### Share of Ca replaced by Sr required for a target volume per atom in Ca (fcc)

Target: a volume per atom of 40.412 Å³ for Ca (fcc), within 0.600 Å³. Parameter: share of Ca replaced by Sr. Method: PET-OMAD-S in UPET 0.3.1. Runs are limited to 0, 25, 50, 75 and 100 %.

Run 1 at 25 % gives 43.140 Å³. Too high. With a single point the direction is undetermined, so 0 % is tried next and gives 40.498 Å³. The deviation from the target is within the tolerance, which ends the search.